### Effect of biaxial strain in the (110) plane on the minimum optical phonon frequency of HfPtSi (half-Heusler)

This section determines, by PBE calculations in VASP, the biaxial strain in the (110) plane for which the minimum optical phonon frequency of HfPtSi (half-Heusler) is 171.06 cm⁻¹, within 0.70 cm⁻¹. The setting can take only the values -1, 0, +1 and +2 %, and no others are available for calculation.

A first calculation at 0 % gives a value of 176.89 cm⁻¹. The result exceeds the target, but one run does not indicate the direction of change. A second run at -1 % gives 178.78 cm⁻¹.

The direction of the last step was wrong. A run at +2 %, on the opposite side, yields 165.18 cm⁻¹. Drawing a straight line through the two latest results gives about +0.7 % for the target. The run is made at +1 %, the nearest available setting, and yields 171.12 cm⁻¹. This satisfies the tolerance. In total the search comprised four runs.